To find where the formation energy of BPO4 (I-4) equals -1.8562 eV/atom within 0.1000 eV/atom, we vary the share of O replaced by S and calculate each setting with MACE-MPA-0 in MACE 0.3.16. We compute this quantity only at 0, 25, 50, 75 and 100 %.

At 75 %, the calculation yields -0.6941 eV/atom. This lies above the target, and one point cannot show how the value changes, so a second run follows at 100 %. It gives -0.2567 eV/atom.

From a linear estimate, the target lies at about 9 %. The nearest setting we can use is 0 %, and it yields -2.4841 eV/atom. Drawing a straight line through the two latest results places the target at about 28 %. At the nearest setting, 25 %, we find -1.8247 eV/atom. With this value inside the tolerance around the target of -1.8562 eV/atom, the search concludes.